# Target minimum optical phonon frequency for SiC (zinc blende): search over biaxial strain in the (110) plane

The biaxial strain in the (110) plane is sought at which SiC (zinc blende) has a minimum optical phonon frequency of 808.6 cm⁻¹, to within 5.0 cm⁻¹. The minimum optical phonon frequency is calculated with PBEsol using VASP. Runs can be performed at -3, -1.5, +1.5 and +3 %, and at no other setting.

A first calculation at -1.5 % gives 798.7 cm⁻¹. The result falls short of the target. To establish the direction, a second run is made at -3 %. It gives 811.2 cm⁻¹. The deviation from the target is within the tolerance. The search therefore ends.